Among 13 films with (10-10) faces that contain scandium, a crystal with a surface energy of 0.43 J/m² is sought, with a tolerance of 0.09 J/m². Each candidate is calculated in turn, using PET-OMat-S in UPET 0.3.1. The table below lists the mean nearest-neighbour distance for each candidate. The values come from earlier calculations.

<table>
<tr><th>candidate</th><th>crystal structure</th><th>film</th><th>mean nearest-neighbour distance (Å)</th></tr>
<tr><td>YSc2N3(10-10)</td><td>P-3m1</td><td>5.7 Å</td><td>2.041</td></tr>
<tr><td>ScMn2(10-10)</td><td>P6_3/mmc</td><td>4.2 Å</td><td>2.482</td></tr>
<tr><td>ScOs2(10-10)</td><td>P6_3/mmc</td><td>4.5 Å</td><td>2.624</td></tr>
<tr><td>Sc2Al3InN6(10-10)</td><td>P31m</td><td>4.9 Å</td><td>1.910</td></tr>
<tr><td>NaLi6Sc(10-10)</td><td>R-3m</td><td>7.2 Å</td><td>2.950</td></tr>
<tr><td>ScHfSi(10-10)</td><td>P6_3/mmc</td><td>8.1 Å</td><td>2.787</td></tr>
<tr><td>ScVC2(10-10)</td><td>R-3m</td><td>5.3 Å</td><td>1.906</td></tr>
<tr><td>Sc5AlN6(10-10)</td><td>P31m</td><td>5.4 Å</td><td>2.023</td></tr>
<tr><td>ScAgGe(10-10)</td><td>P-62m</td><td>15.7 Å</td><td>2.718</td></tr>
<tr><td>ScAl2Ga3N6(10-10)</td><td>P31m</td><td>4.9 Å</td><td>1.866</td></tr>
<tr><td>Sc2GaN3(10-10)</td><td>P-3m1</td><td>5.5 Å</td><td>1.967</td></tr>
<tr><td>ScInS3(10-10)</td><td>P6_3/mmc</td><td>10.8 Å</td><td>2.524</td></tr>
<tr><td>ScInN2(10-10)</td><td>R-3m</td><td>5.6 Å</td><td>2.100</td></tr>
</table>

Among films with (10-10) faces that contain scandium, a larger mean nearest-neighbour distance mostly goes with a lower surface energy, as earlier results show. The search uses this to choose the next candidate. The first candidate, ScHfSi(10-10), gives 1.50 J/m². Since the result is too high, NaLi6Sc(10-10) is chosen next for its larger mean nearest-neighbour distance of 2.950 Å. It yields 0.42 J/m². The result meets the target of 0.43 J/m² within the tolerance. This crystal is the one sought, and the search ends after two runs.